Which of 11 crystals that contain zinc has a bulk modulus of 154 GPa, within 5 GPa, is examined here with PBEsol in VASP, the bulk modulus being calculated for one candidate at a time.

As a starting point, the formation energy of each candidate, as determined in earlier calculations, is shown below.

```
candidate    structure  formation energy (eV/atom)
Na2Zn2SiSe        P4mm                     -0.3340
Zn2HgTe3          P3m1                     -0.2950
ZnCd4Se2S3        Imm2                     -0.6144
Mg3ZnSe4          C2/m                     -1.0358
Mg3Zn2Se5         Immm                     -0.9059
Mg5ZnO6         P4/mmm                     -2.5863
Rb2ZnNiCl6       P-3m1                     -1.3676
ZnSiBiSb    I2_12_12_1                      0.1555
Mg2ZnCdO4         P3m1                     -1.9546
ZnGeAsP           P3m1                     -0.1113
Zn4Te3Se          Amm2                     -0.4479
```

In earlier results for crystals that contain zinc, crystals with a higher formation energy were mostly found to have a lower bulk modulus, and this was taken into account in choosing the next candidate. The first candidate is ZnCd4Se2S3, for which a bulk modulus of 60 GPa is obtained. The value is too low, and Mg2ZnCdO4, having a lower formation energy of -1.9546 eV/atom, is therefore examined. It gives 120 GPa. A straight-line estimate through the latest two results gives a formation energy of about -2.7140 eV/atom. Of the candidates not yet calculated, Mg5ZnO6 lies nearest, at -2.5863 eV/atom, and yields 165 GPa. After three runs, the search was concluded without a match. A formation energy between -2.5863 eV/atom and -1.9546 eV/atom is indicated for the sought crystal by the guiding rule and the data collected, but no untried candidate lies within that range. The nearest result was that of Mg5ZnO6, 165 GPa.